The question is at which share of S replaced by Se the lattice parameter a of CuCSN (R3m) equals 4.063 Å, to within 0.010 Å. It is answered by PET-OMat-S calculations carried out in UPET 0.3.1. Runs are available only at the following settings: 0, 25, 50, 75 and 100 %.

The initial calculation at 75 % yields 4.009 Å. Result too low. To establish the direction, the next run is at 50 %: 3.950 Å. From a linear estimate the target lies at about 98 %. At 100 %, the nearest available setting, the value is 4.064 Å. This value lies within the tolerance around the target of 4.063 Å, so the search stops here.

All runs described above are listed below in order of execution.

| share replaced (%) | a (Å) |
|---|---|
| 75 | 4.009 |
| 50 | 3.950 |
| 100 | 4.064 |